I wanted the biaxial strain in the (001) plane at which ZrHfO4 (P-4m2) has a mean nearest-neighbour distance of 2.099 Å, to within 0.002 Å. To find it, I ran PET-OMat-S in UPET. Runs are possible at 0, +1, +2 and +3 % and at no other settings.

First run: 0 %, result 2.069 Å. The result so far is too low. Since stretching a crystal usually moves its atoms apart, I moved to +1 %, which gives 2.079 Å.

From a linear estimate over the last two runs, the target should be near +3.0 %. The nearest setting I can use is +3 %: 2.099 Å. With 2.099 Å at +3 %, the target of 2.099 Å is met. I needed three runs.